At which share of O replaced by N does the lattice parameter c of LuYSi2O7 (C2) reach 4.784 Å, within 0.004 Å? PET-OMat-S calculations in UPET answer this. The accessible settings are limited to 0, 4.76, 7.14 and 14.29 %.

Run one, at 7.14 %: 4.794 Å. Above the target, and with one run the way to go is unclear. The run at 14.29 % gives 4.831 Å.

The linear estimate from the last two runs is about 5.2 %. The closest setting available is 4.76 %, which gives 4.775 Å. The search ends without a match. The neighbouring settings 4.76 % and 7.14 % give results on either side of 4.784 Å, both outside the tolerance. 4.76 % comes closest, with 4.775 Å. Linear interpolation puts the target at about 5.9 %.